# The density of crystals of three elements: selecting a candidate with a desired value

Which of 12 crystals of three elements has a density of 3.96 g/cm³, to within 0.20 g/cm³? To answer this, the density is calculated with LDA+U in SIESTA for one candidate at a time. For each candidate, the mean atomic mass is already available and is listed below.

| candidate | structure | mean atomic mass (u) |
|---|---|---|
| Si2CO2 | I-4m2 | 20.04 |
| HfTiO4 | I-4m2 | 48.39 |
| TiPb3O5 | I4/mcm | 83.27 |
| V2Mn2O7 | C2/m | 29.43 |
| MnSnO4 | Cmmm | 39.61 |
| NaCuO | I4/mmm | 34.18 |
| Sr2SnO4 | Cmce | 51.14 |
| TiSiO4 | P6_3mc | 23.32 |
| WMoO6 | Pmm2 | 46.97 |
| TiGeO4 | P6_3mc | 30.75 |
| HfSiO4 | P6_3mc | 45.10 |
| RbMnF3 | cubic perovskite | 39.48 |

The choice is guided by a trend in earlier results for crystals of three elements: those with a higher mean atomic mass mostly show a higher density.

1. RbMnF3 is calculated first and gives 4.58 g/cm³.
2. To lower the result, the search moves to a lower mean atomic mass, selecting NaCuO (34.18 u). The value obtained is 3.98 g/cm³.

With this value, the crystal meets the target of 3.96 g/cm³ and the search is complete after two runs.